The aim was to find which of 10 crystals that contain tungsten had a density of 8.11 g/cm³, within 0.30 g/cm³. The density was calculated with r2SCAN in VASP 6.6.1 for one candidate at a time.

Values of the mean atomic mass, already known for every candidate, are given in the table below.

| candidate | structure | mean atomic mass (u) |
|---|---|---|
| Nb2WCN2 | Pm | 68.28 |
| NbW3 | Ama2 | 161.11 |
| AlW | Cmme | 105.41 |
| Au7W | Fm-3m | 195.33 |
| Mg4WSiO8 | P3m1 | 31.22 |
| VWCN | P3m1 | 65.20 |
| Ba2WMoO6 | Fm-3m | 65.04 |
| WCS | C2/m | 75.97 |
| Al5CuW2 | P4/mmm | 70.77 |
| Ta3WC4 | Cmmm | 96.84 |

In earlier results for crystals that contain tungsten, crystals whose mean atomic mass was higher mostly also had a higher density. Candidates were chosen with this in mind.

The search began with WCS, which gave a density of 10.62 g/cm³.

The value lay above the target, so the search moved to a lower mean atomic mass. For Mg4WSiO8, with 31.22 u, the calculation gave 4.70 g/cm³.

A linear estimate based on the last two results gave a mean atomic mass of about 57.00 u. The candidate Ba2WMoO6, with 65.04 u, was closest and resulted in 7.97 g/cm³.

This crystal matched the target of 8.11 g/cm³, and the search ended after three runs.